Out of 11 crystals that contain arsenic, one with a minimum direct gap of 0.64 eV is sought, within 0.10 eV. Each candidate is calculated in turn with LDA in CP2K.

The mean nearest-neighbour distance of each candidate is known from earlier calculations:

| candidate | mean nearest-neighbour distance (Å) |
|---|---|
| Al4Bi2SbAs (P-42m) | 2.567 |
| Ca3AsF3 (Pm-3m) | 2.628 |
| Ga3AsP2 (Imm2) | 2.352 |
| MgPbAsP (I2_12_12_1) | 2.557 |
| YAsO4 (I4_1/amd) | 1.786 |
| Al8AsP7 (R3m) | 2.354 |
| As2Se3 (Pnma) | 2.479 |
| SbAsTe2Se (R3m) | 2.872 |
| CdAs2O6 (P-31m) | 1.889 |
| CaAs2O6 (P-31m) | 1.895 |
| Ca3AsCl3 (Pm-3m) | 2.814 |

The search relies on a trend seen in earlier results for crystals that contain arsenic. Those with a larger mean nearest-neighbour distance mostly have a smaller minimum direct gap.

1. The first candidate is Ga3AsP2. Its minimum direct gap comes out as 1.26 eV.
2. The value lies above the target, so the next candidate needs a larger mean nearest-neighbour distance. Al4Bi2SbAs, with 2.567 Å, gives 0.59 eV.

This is the crystal the search was aiming for.